Which of 13 crystals that contain silicon has a minimum direct gap of 2.7 eV, within 0.2 eV? The minimum direct gap is calculated with AM05 in Quantum ESPRESSO, one candidate at a time. Relaxation of the structures had been done with PBEsol in advance.

For every candidate, the mean atomic mass is known in advance:

| candidate | mean atomic mass (u) |
|---|---|
| CdSiH2O4 (Pm) | 26 |
| SiO2 (P4_12_12) | 20 |
| Si3Ge3N8 (Pm) | 30 |
| ZrHfTiSiS8 (I-4) | 50 |
| Si3N4 (Fd-3m) | 20 |
| MgSiP2 (I-42d) | 29 |
| Zr2HfSiO8 (C2/m) | 43 |
| MgSiN2 (I-42d) | 20 |
| Si3Ge5 (P3m1) | 56 |
| ZrHfTiSiSe8 (I-4) | 81 |
| MgSiSb2 (I-42d) | 74 |
| HfSi2O6 (C222) | 37 |
| ZrHf2SiO8 (Pmm2) | 50 |

The choice is guided by earlier results for crystals that contain silicon: those with a higher mean atomic mass mostly have a smaller minimum direct gap. The search begins with Si3Ge3N8, which gives 3.2 eV. Since the result is too high, HfSi2O6 is chosen for its higher mean atomic mass (37 u). It gives 5.3 eV. Against the rule of thumb, HfSi2O6 lies further from the target, which shows that mean atomic mass alone does not decide. The search continues. MgSiSb2 follows, as its mean atomic mass of 74 u is higher and the last result was too high. The result is 1.0 eV. A straight line through the last two results puts the target at a mean atomic mass of about 59 u. Of those left, Si3Ge5 comes nearest (56 u), and it gives 0.3 eV. Si3Ge5 moved the result away from the target. Mean atomic mass is evidently not the only factor, and the search continues. Since the result is too low, Zr2HfSiO8 is chosen for its lower mean atomic mass (43 u). It gives 2.6 eV. That value lies within the tolerance, and the search among crystals ends here after five runs.